Task: among 14 crystals that contain selenium, identify one whose longitudinal speed of sound is 4.440 km/s to within 0.030 km/s. The longitudinal speed of sound is obtained with PBEsol calculations in the unnamed code, one crystal at a time. Known values of mean atomic mass for the candidates:

```
candidate      structure  mean atomic mass (u)
Na3Y3Se5S             Cm                  63.6
Mg2ZnCdSe4          P3m1                  67.8
CuAg2SeC3S2N3         Cm                  41.7
MnInAsSe             R3m                  80.9
MgZnSe2           Pmc2_1                  61.9
AgSbSe              Pnma                 102.9
Sn6Te2Se3S          P3m1                 103.0
Mg3ZnSe4           P-43m                  56.8
MgCuAgSiSe4          I-4                  67.5
In2Cu2SeS3            C2                  66.5
GaCuSiSe4            I-4                  68.2
MgGeSe3              R-3                  66.8
Na2Al2SeS3            C2                  34.4
AlGaCdSe4            I-4                  75.0
```

Earlier results for crystals that contain selenium show that those with a higher mean atomic mass mostly have a lower longitudinal speed of sound. This guides the choice. First, MnInAsSe: 3.917 km/s. Too low. We therefore take Mg3ZnSe4, whose mean atomic mass is lower (56.8 u), and obtain 4.452 km/s. We have found the crystal matching 4.440 km/s, after two runs.